## Search among crystals of space group R3 for a given band gap

Target: a band gap of 4.33 eV, within 0.10 eV, among 12 crystals of space group R3. Each candidate is calculated separately with PBE+rVV10L in VASP. All structures had been relaxed with PBE before these calculations.

Candidates and their known mean atomic mass:

| candidate | mean atomic mass (u) |
|---|---|
| NaLi3Nb2Sb2O12 | 33.26 |
| NaLiNbSbO6 | 34.06 |
| Fe8Si6GeSn | 50.41 |
| AlGa3O6 | 33.21 |
| Ru4Ge3Pb | 103.67 |
| Na3LiNb2Sb2O12 | 34.86 |
| Co3PdSi3Ge | 55.01 |
| TiIn3O6 | 48.83 |
| Ti3InO6 | 35.44 |
| ScGa3O6 | 35.01 |
| Li2NbSbO6 | 32.45 |
| Sc3AlO6 | 25.78 |

Trend for crystals of space group R3 from earlier results: higher mean atomic mass, mostly smaller band gap. The search follows this trend.

The first candidate is Na3LiNb2Sb2O12. Its band gap comes out as 2.48 eV. The value is below the target. The next candidate, Sc3AlO6, has a lower mean atomic mass (25.78 u) and gives 4.33 eV. This meets the target within the tolerance, and the search among the crystals ends here.